# Setting the maximum zone-centre phonon frequency without LO shift of GaAl3N4 (P-43m) through the shear strain between [001] and [110]

Using PBEsol in VASP, I looked for the shear strain between [001] and [110] that brings the maximum zone-centre phonon frequency without LO shift of GaAl3N4 (P-43m) to 708.98 cm⁻¹, to within 0.70 cm⁻¹. Keep in mind that we can run it at 0, +1.8, +3.6 and +5.4 %, and at no other setting.

The first setting tried was 0 %, and it gave 702.66 cm⁻¹.

The first run was at one end of the available settings, and its result came out too low. That leaves only the settings on one side, so the next run used +3.6 %, which gives 709.42 cm⁻¹. This result is close enough to 708.98 cm⁻¹, so no further runs are needed. The search took two runs in total.